Among 14 crystals that contain tin, I wanted to find one with a shear modulus of 70 GPa, allowing 5 GPa. Rather than calculating all of them, I computed the shear modulus with r2SCAN+D3(BJ)-ATM in the unnamed plane-wave code for one candidate after another.

Earlier calculations provide the mean nearest-neighbour distance of every candidate, and I collect them here.

<table>
<tr><th>candidate</th><th>mean nearest-neighbour distance (Å)</th></tr>
<tr><td>SiGeSn2O8 (Imm2)</td><td>1.8529</td></tr>
<tr><td>SnSiO4 (F-43m)</td><td>1.6558</td></tr>
<tr><td>SnSiO4 (Cmmm)</td><td>1.8299</td></tr>
<tr><td>Si3SnO8 (Immm)</td><td>1.7954</td></tr>
<tr><td>SiSn (rock salt)</td><td>2.7952</td></tr>
<tr><td>SiSn (wurtzite)</td><td>2.5921</td></tr>
<tr><td>SnSeS (P3m1)</td><td>2.6289</td></tr>
<tr><td>Ge3Sn3N8 (R-3m)</td><td>1.9694</td></tr>
<tr><td>HfSiGeSnO8 (Imm2)</td><td>1.8564</td></tr>
<tr><td>Mg2SnO4 (spinel)</td><td>1.9963</td></tr>
<tr><td>SiSn (NiAs type)</td><td>2.8142</td></tr>
<tr><td>SnO (P4/nmm)</td><td>2.2180</td></tr>
<tr><td>Mg3ZnSn2O8 (R-3m)</td><td>1.9981</td></tr>
<tr><td>SiSn (Pmm2)</td><td>2.5536</td></tr>
</table>

For crystals that contain tin, previous results indicate that the shear modulus is mostly lower when the mean nearest-neighbour distance is larger. This tells me which candidate to take next. The search starts with SiSn (Pmm2). Its shear modulus is 37 GPa. Since the value falls short of the target, the next candidate should have a smaller mean nearest-neighbour distance. I chose SnO (2.2180 Å) and obtained 28 GPa. The result for SnO does not follow the rule of thumb and lies further from the target. The mean nearest-neighbour distance is therefore not the only factor, and I continue. As the value is too low, I went on to HfSiGeSnO8, whose mean nearest-neighbour distance of 1.8564 Å is smaller. The calculation gives 109 GPa. A straight line through the last two results puts the target at a mean nearest-neighbour distance of about 2.0305 Å. Of the remaining candidates, Mg3ZnSn2O8 comes nearest, at 1.9981 Å, and it gives 68 GPa. I stop here, since this crystal meets the target of 70 GPa.